We search for the strain along [100] under uniaxial stress that brings the density of Re2W2TeSe7 (Pm) to 9.65 g/cm³ ± 0.01 g/cm³, using PBE+D3(BJ) in VASP. Runs are restricted to -1.5, 0, +1.5 and +3 %, with no intermediate settings possible.

We start at +3 % and obtain 9.50 g/cm³.

The current value is too low. It is known that stretching a crystal usually lowers its density. Accordingly, +1.5 % comes next and yields 9.58 g/cm³.

A linear estimate from the last two points gives about +0.2 %. The closest setting available, 0 %, gives 9.65 g/cm³.

This is within the tolerance, so the search ends after three runs.